### Finding a crystal with a given maximum zone-centre phonon frequency without LO shift among crystals of space group R3m

The goal is a maximum zone-centre phonon frequency without LO shift of 198 cm⁻¹, within 20 cm⁻¹. The candidates are 11 crystals of space group R3m. We compute them one by one using PBEsol in the unnamed code. The table below lists the bulk modulus for each candidate. These values come from earlier calculations.

| candidate | bulk modulus (GPa) |
|---|---|
| Zn5Cd2Te7 | 47 |
| BaNiIr2 | 109 |
| YSc2In2N5 | 189 |
| ScInCdO4 | 147 |
| ZnHgTeSe | 51 |
| Ga5AsP4 | 82 |
| Al2SbAs | 61 |
| MgSnAsP | 50 |
| NbVBC | 278 |
| Zn3CdSeS3 | 70 |
| Zn5Cd2Se7 | 60 |

Here is a rule of thumb for crystals of space group R3m. When the bulk modulus is higher, the maximum zone-centre phonon frequency without LO shift is mostly higher, too. Earlier results support this, and we use it to choose.

First up is Ga5AsP4, which gives 379 cm⁻¹.

Too high. We move to Zn5Cd2Te7, whose bulk modulus is lower at 47 GPa. That gives 196 cm⁻¹.

That is close enough to the target. This crystal is the one, and it took two runs to find.